**Finding the pressure at which Ir (fcc) reaches a target shortest interatomic distance**

At which pressure does the shortest interatomic distance of Ir (fcc) come to 2.675 Å, within 0.003 Å? This was determined from LDA calculations in the unnamed plane-wave code. Within this study, runs can be made at -2, -1, 0, 0.9, 2.1, 4.5, 9, 15, 22.5 and 30 GPa and at no other setting.

We started at 0 GPa, which gives 2.695 Å.

At this stage the result was too high. It is known that pressure usually brings the atoms closer together, so 0.9 GPa was chosen next, giving 2.693 Å.

Linear estimation from the last two results places the target near 9.00 GPa, so we ran 9 GPa, which yields 2.676 Å.

This lies within the tolerance, and the search for 2.675 Å ended after three runs.

A full record of the runs, kept in the order of execution, is given in the table below.

\begin{tabular}{lr}
\hline
pressure (GPa) & shortest distance (Å) \\
\hline
0 & 2.695 \\
0.9 & 2.693 \\
9 & 2.676 \\
\hline
\end{tabular}